The question is what pressure brings the minimum direct gap of GaAs (zinc blende) to 0.393 eV, give or take 0.040 eV. It is settled by PBEsol calculations in CP2K 2026.2. The available settings are 0, 2, 4, 6 and 8 GPa, and no others.

Starting at 4 GPa, the value comes out at 0.593 eV. The value is above the target. With only one run the direction is unclear, so 0 GPa is tried next, giving 0.208 eV. A straight line through the two latest points meets the target at roughly 1.9 GPa. Next is 2 GPa, the nearest available, giving 0.410 eV. The result is within the tolerance. The search is complete after three runs.

Table of runs, in order of calculation.

```
pressure (GPa)	minimum direct gap (eV)
4	0.593
0	0.208
2	0.410
```